Calculations with PET-OMAD-S in UPET are used to find which of 14 crystals of space group P3m1 that contain phosphorus has a bulk modulus of 80.7 GPa to within 1.0 GPa, treating one candidate at a time.

The table below lists the mean nearest-neighbour distance of each candidate, as obtained in earlier calculations.

| candidate | mean nearest-neighbour distance (Å) |
|---|---|
| Mg2CuAsP | 2.5223 |
| Ga3As2P | 2.4019 |
| Al6AsP5 | 2.3740 |
| AlGa5In2P8 | 2.3906 |
| Al3SbAsP | 2.4469 |
| Al2GaAs2P | 2.4104 |
| Ga6Sb2AsP3 | 2.4168 |
| Ga2In4Sb3P3 | 2.5589 |
| CaMg2BiP | 2.7532 |
| Ga5InP6 | 2.3740 |
| In6PN5 | 2.1886 |
| In2AsP | 2.5721 |
| GaInSbP3 | 2.4874 |
| Mg2HgAsP | 2.6655 |

For crystals of space group P3m1 that contain phosphorus, the bulk modulus is mostly lower where the mean nearest-neighbour distance is larger, according to earlier results. This relation informs the selection.

For Al2GaAs2P, the first candidate, the result is 70.9 GPa.

The result lies below the target. Moving to a smaller mean nearest-neighbour distance, the next candidate is Al6AsP5 (2.3740 Å), which gives 80.2 GPa.

This lies within the tolerance, and the crystal is accordingly the one being looked for.